Minimum direct gap of ZrGeO4 (I4_1/a) as a function of biaxial strain in the (001) plane

The task is to find the biaxial strain in the (001) plane at which ZrGeO4 (I4_1/a) has a minimum direct gap of 3.45 eV, within 0.04 eV. The runs use LDA in GPAW 26.7.0. A relaxation with r2SCAN preceded these calculations. Runs can be made only at 0, +1.5, +3 and +4.5 %. Settings in between cannot be run.

The search begins at 0 %, with a result of 3.99 eV. The first run used a setting at one end of the range. Its result was too high. Only settings on one side remain. The next run uses +1.5 % and gives 3.74 eV. A straight line through the last two runs reaches the target at about +3.2 %. The nearest available setting is +3 %. It gives 3.48 eV. That meets the tolerance, and the search stops after three runs.